The question was what biaxial strain in the (100) plane brings the strain normal to the plane of Sr2ZrNbO6 (I4/m) to -1.004 %, give or take 0.200 %. I searched for the answer with PBE in Quantum ESPRESSO. Of all the settings, only -2.4, -1.2, +1.2 and +2.4 % are open to me for runs.

I began with +2.4 %, which gave -1.937 %. The value so far was too low. Since a crystal that is stretched in a plane usually gets thinner across it, I knew which side to go to, and the next run at -1.2 % gave 1.038 %. Following a straight line through the last two results, I expected the target near +1.3 %. So I tried +1.2 %, the nearest setting, and got -0.991 %. This is close enough to -1.004 %, and the search ended with that run.